Here the task is to find, among 10 crystals that contain bismuth, a crystal whose elastic constant C44 is 19 GPa, with a tolerance of 1 GPa. Each candidate is calculated separately with PBEsol, running the unnamed code. Here is the formation energy of each candidate, as found in earlier calculations.

| candidate | structure | formation energy (eV/atom) |
|---|---|---|
| Al3BiAs2 | I-4m2 | -0.21 |
| AlGaBiP | P3m1 | -0.11 |
| BaBiAsO6 | P312 | -1.62 |
| MgGeBi2 | I-42d | 0.11 |
| SrBi2O6 | P-31m | -1.43 |
| InBi | zinc blende | 0.05 |
| LiMgBi | P4/nmm | -0.40 |
| Ba2NbBiO6 | P4/mmm | -2.41 |
| Ga4CdBi4S | R3m | -0.06 |
| Hf4BiAsP2 | P-6m2 | -1.07 |

Earlier results for crystals that contain bismuth show that those with a higher formation energy mostly have a lower elastic constant C44. I use this to guide my choice.

The first candidate is SrBi2O6. It gives 35 GPa. Since the value lies above the target, I choose a crystal with a higher formation energy. This is Hf4BiAsP2 (-1.07 eV/atom), which gives 124 GPa. Contrary to what the rule of thumb suggests, Hf4BiAsP2 is further from the target than before. The formation energy alone does not settle the matter, so I go on. Since the value lies above the target, I choose a crystal with a higher formation energy. This is MgGeBi2 (0.11 eV/atom), which gives 16 GPa. From a linear estimate based on the last two results, the target should lie near a formation energy of 0.08 eV/atom. The closest remaining candidate is InBi (0.05 eV/atom). It gives 19 GPa. This is close enough to the target of 19 GPa, so I stop here with this crystal after four runs.